This section searches 9 crystals of space group Pm for an estimated Vickers hardness of 5.0 GPa ± 0.1 GPa. Calculations use PET-MAD-S 1.6+D3(BJ) in UPET 0.3.1, one candidate at a time. Earlier calculations give the following formation energy for each candidate.

| candidate | formation energy (eV/atom) |
|---|---|
| Al10SbAsP8 | -0.6252 |
| Al4AsP3 | -0.6766 |
| Al2In2SbAs2P | -0.3885 |
| In3SbAsP | -0.2812 |
| In4AsP3 | -0.3531 |
| In10SbAsP8 | -0.3257 |
| Si4GeSnN8 | -0.8413 |
| Ga2In2SbAsP2 | -0.3308 |
| Ga4AsP3 | -0.4837 |

Among crystals of space group Pm, a higher formation energy has mostly gone with a lower estimated Vickers hardness in earlier results, and the search uses this.

The search starts with Ga4AsP3, which gives 7.3 GPa.

Since the value is above the target, Ga2In2SbAsP2 is chosen for its higher formation energy (-0.3308 eV/atom). Result: 5.0 GPa.

This crystal fits the search, which ends after two runs.